The question for this entry: at which pressure does the density of Si5Ge2Sn2C (Imm2) reach 4.323 g/cm³, within 0.010 g/cm³? We answer it with PET-MAD-S 1.6 calculations in UPET 0.3.1. Runs are possible only at 0, 1.5, 3 and 6 GPa.

The first run, at 0 GPa, gives 4.251 g/cm³. The value so far is too low. Since pressure raises the density, the next setting to try is 3 GPa, which gives 4.399 g/cm³.

Fitting a straight line to the last two runs gives an estimate of about 1.5 GPa. We take 1.5 GPa, as close as we can get, and obtain 4.327 g/cm³. That is close enough to 4.323 g/cm³ to count, so the search ends after three runs.

The runs described above are listed below in the order in which they were made.

| pressure (GPa) | density (g/cm³) |
|---|---|
| 0 | 4.251 |
| 3 | 4.399 |
| 1.5 | 4.327 |